# Finding the pressure that gives La2AlRuO6 (P4/mmm) a chosen lattice parameter c

The task is to find the pressure that brings the lattice parameter c of La2AlRuO6 (P4/mmm) to 3.795 Å, within 0.005 Å. Each run is a PBE calculation in VASP. Runs are available only at 0, 5, 10 and 20 GPa.

The first run, at 0 GPa, gives 3.846 Å. So far the value is too high. We know that pressure usually shortens the lattice parameters. The search therefore moves to 5 GPa. The result is 3.817 Å. A straight line through the last two runs reaches the target at about 8.8 GPa. The nearest available setting is 10 GPa. It gives 3.792 Å. This meets the target within the tolerance. The search took three runs.

For reference, the next table gathers all of these runs in the order in which they were done.

```
pressure (GPa)	c (Å)
0	3.846
5	3.817
10	3.792
```